**Setting the lattice parameter a of La2AlAs3 (P-6m2) by pressure**

For La2AlAs3 (P-6m2), which pressure gives a lattice parameter a of 4.102 Å within 0.002 Å? Calculations with PBE in CP2K answer this. Results can be obtained only for 0, 0.5, 1, 1.5 and 2 GPa.

Run 1 at 0 GPa gives 4.151 Å.

The last result was too high. The next step follows because pressure usually shortens the lattice parameters. It is 0.5 GPa, which gives 4.138 Å.

The last two points, joined by a straight line, hit the target near 1.88 GPa. Next run: 2 GPa. Result: 4.102 Å.

That meets the target of 4.102 Å within the tolerance. No further runs are needed.